## What biaxial strain in the (001) plane gives AuSn8Sb (C222) the volume per atom we are after

The aim was a volume per atom of 28.33 Å³ for AuSn8Sb (C222), within 0.03 Å³, by adjusting the biaxial strain in the (001) plane. All runs were PBE calculations in the unnamed code. Bear in mind that the only settings available for runs are 0, +0.75, +1.5 and +2.25 %.

A first calculation at +1.5 % came out at 28.72 Å³. So far the value had come out too high. As stretching a crystal usually gives it more volume, the sensible next step was 0 %, and that run gave 28.33 Å³. That falls within the tolerance, so no further runs were needed.